At which pressure does the minimum direct gap of CuBiAsCl (R3m) come to 0.813 eV, give or take 0.020 eV? We answer this with PBE+D3(BJ) runs in Quantum ESPRESSO. The available settings are limited to 0, 1, 2, 3 and 4 GPa, and the answer must be sought among these.

Starting point 0 GPa, result 0.662 eV. First run was at the edge of the available settings, and the value fell short. That leaves only settings on one side to try. Running 2 GPa next: 0.824 eV. That matches 0.813 eV within the tolerance. Search finished.